Search among crystals that contain platinum for a given elastic constant C11

The task is to find, among 9 crystals that contain platinum, one whose elastic constant C11 is 254.76 GPa within 10.00 GPa. Calculations use PBE in the unnamed plane-wave code, one crystal at a time. The formation energy of each candidate, known from earlier calculations:

\begin{tabular}{lr}
\hline
candidate & formation energy (eV/atom) \\
\hline
Ba2AuPtAs2 (P-6m2) & -0.972 \\
Rb2PtBr3Cl3 (R3m) & -1.200 \\
Al5NiPt2Ru2 (P4mm) & -0.786 \\
Ni3Pt (Cu3Au type) & -0.071 \\
Li2CdPt (F-43m) & -0.462 \\
CoPtSi4 (R-3m) & -0.461 \\
CsKPtBr3Cl3 (R3m) & -1.199 \\
NiPtSi (P3m1) & -0.533 \\
FeHgPt2 (P4/mmm) & -0.104 \\
\hline
\end{tabular}

The choice is guided by earlier results for crystals that contain platinum: where the formation energy is higher, the elastic constant C11 is mostly higher as well. For CoPtSi4, the first candidate, the result is 233.21 GPa. To bring the value up, FeHgPt2 follows, whose formation energy of -0.104 eV/atom is higher. Result: 245.74 GPa. This crystal is the one looked for, found after two runs.